At which pressure does the lattice parameter b of WSiGeO6 (P2) come to 4.9737 Å, within 0.0400 Å? Calculations with rev-vdW-DF2 in VASP 6.6.1 give the answer. Results can be looked up for the settings 0, 3, 6 and 9 GPa, but not for any intermediate setting.

The first run, at 3 GPa, gives 4.5864 Å.

Given that the value is too low and that pressure usually shortens the lattice parameters, the appropriate next setting is 0 GPa. It yields 4.9970 Å.

This meets the target within the tolerance. In total the search took two runs.

Between the runs, the value should pass exactly 4.9737 Å at about 0.17 GPa, judging by interpolation.